This section searches for the biaxial strain in the (010) plane that gives GaInSbAs (Pmm2) a density of 5.681 g/cm³, with a tolerance of 0.010 g/cm³. All runs use PBEsol, as implemented in VASP 6.6.1. The available settings are limited to -1.5, -0.75, 0, +0.75 and +1.5 %.

The first run, at -0.75 %, gives 5.630 g/cm³.
So far the value is too low. The next setting, -1.5 %, is chosen on the side indicated by the fact that stretching a crystal usually lowers its density, and it gives 5.686 g/cm³.
The target value 5.681 g/cm³ is reached within the tolerance, which ends the search.
By interpolation, the setting for exactly 5.681 g/cm³ is about -1.433 %.